### Selecting among crystals of space group Cm by band gap

Among 10 crystals of space group Cm, the task is to find one with a band gap of 0.93 eV, within 0.10 eV. The band gap is calculated with r2SCAN in VASP 6.6.1, one candidate at a time. Structural relaxation was done in advance with PBE, and these calculations start from the relaxed structures. Each candidate's mean atomic mass is already available and is shown in the table below.

```
candidate    mean atomic mass (u)
Cd3Se2S                     87.87
InAlSb2                     96.33
Cd8Te3Se5                  104.81
Sc2SiGeO7                   27.51
Bi3SbPClO4                  87.91
AlGa5P6                     46.79
CdPb4Te2Se3                143.33
Al5Ga3N8                    28.51
GaInSb2                    107.02
Zn2Al3GaO8                  29.24
```

Since earlier results for crystals of space group Cm mostly pair a higher mean atomic mass with a smaller band gap, the mean atomic mass of each candidate serves as a guide to its band gap.

We start with Sc2SiGeO7, which gives 4.94 eV. Since the value is too high, the next choice is CdPb4Te2Se3, with a higher mean atomic mass of 143.33 u. The result is 0.90 eV. The result lies within the tolerance, which makes this the crystal the search set out to find.